A density of 5.7 g/cm³, within 0.3 g/cm³, is the target for a search among 9 crystals with the rutile structure. The calculations use LDA in VASP, one candidate after another. The mean atomic mass of the candidates, known in advance, is listed below.

| candidate | mean atomic mass (u) |
|---|---|
| PtSe2 | 117.67 |
| HfN2 | 68.83 |
| Zr2N | 65.48 |
| CO2 | 14.67 |
| IrO2 | 74.74 |
| PtS2 | 86.40 |
| SiO2 | 20.03 |
| VO2 | 27.65 |
| CaCl2 | 36.99 |

The search is guided by a trend seen in earlier results for crystals with the rutile structure: where the mean atomic mass is higher, the density is mostly higher as well. First comes HfN2. Its density is 8.7 g/cm³. The value is too high. With a lower mean atomic mass of 36.99 u, CaCl2 is next and gives 2.3 g/cm³. A linear estimate from the last two results points to a mean atomic mass of about 53.91 u. The closest remaining candidate is Zr2N, at 65.48 u, which gives 7.0 g/cm³. No untried candidate has a mean atomic mass between 36.99 u and 65.48 u, the range in which the results and the search rule place the wanted crystal. The search therefore stops without a find. Of the crystals computed, Zr2N came closest, at 7.0 g/cm³.